The strain along a shortest lattice vector under uniaxial stress at which GeBiSbTe4 (single layer) reaches a chosen minimum direct gap

At which strain along a shortest lattice vector under uniaxial stress does the minimum direct gap of GeBiSbTe4 (single layer) reach 0.95 eV, within 0.01 eV? To answer this I ran calculations with PBE in GPAW. Only the settings 0, +0.75, +1.5 and +3 % can be run, and no values in between.

A first run at +0.75 % gave a value of 0.98 eV. The result is too high, but a single run cannot indicate the direction. A second run at +1.5 % gave 0.94 eV. With this result the target is met within the tolerance, after two runs.